At which share of Te replaced by S does the lattice parameter b of GeTe (single layer) come to 5.79 Å, within 0.01 Å? This is determined from PBE calculations carried out in GPAW. Runs can be performed at 0, 16.7, 50, 83.3 and 100 % and at no other settings.

At 50 %, the first calculation yields 5.90 Å. This is too high, and a single run does not show in which direction to move. A second run is therefore made at 83.3 %, giving 5.83 Å. Since the last step moved towards the target without reaching it, the setting is advanced further, to 100 %, where the value is 5.79 Å. With this result inside the tolerance, the search ends.